We want a crystal with a band gap of 0.995 eV, to within 0.040 eV, from a list of 11 crystals that contain antimony. The calculations, with PBEsol+D3 in GPAW, go one candidate at a time. These calculations start from structures that had already been relaxed, using r2SCAN+D3(BJ) rather than the method applied here. The mean atomic mass of every candidate is already known and is listed in the table below.

| candidate | structure | mean atomic mass (u) |
|---|---|---|
| NaSbP2Se6 | C2 | 68 |
| SbI3 | R-3 | 126 |
| Bi3SbTe6 | Pm | 151 |
| CuSbP2Se6 | C2 | 72 |
| Bi3SbTe6 | Cm | 151 |
| BiSbTeSe2 | R3m | 123 |
| Bi3SbTeSe3S2 | Cm | 118 |
| AuSbP2Se6 | C2 | 85 |
| AgSbP2Se6 | C2 | 77 |
| BiSbTe2Se | Cm | 133 |
| Bi2Sb2Te5Se | R3m | 138 |

In earlier results for crystals that contain antimony, the mean atomic mass and the band gap have mostly moved in opposite directions, so that a higher mean atomic mass meant a smaller band gap. The search follows this trend. We start with BiSbTe2Se. Its band gap is 0.246 eV. Too low, so we move to a lower mean atomic mass. The choice is AuSbP2Se6, whose mean atomic mass is 85 u, and its result is 1.008 eV. That result lies within the tolerance, which makes this crystal the one being sought. The search ends after two runs.